Which strain along [100] under uniaxial stress gives HfSn3SeS7 (Pm) a mean nearest-neighbour distance of 2.562 Å? We accept results within 0.001 Å. The calculations use SevenNet 0.13.0 with SevenNet-0+D3(BJ). We can only run the calculation at -1, 0, +1 and +2 %. No other settings are available.

The first setting is 0 %. It gives 2.570 Å.

From physics we know that stretching a crystal usually moves its atoms apart. The current value is too high, so we move to −1 %. The result is 2.562 Å. We have reached the target. The setting is −1 %, and the value is 2.562 Å.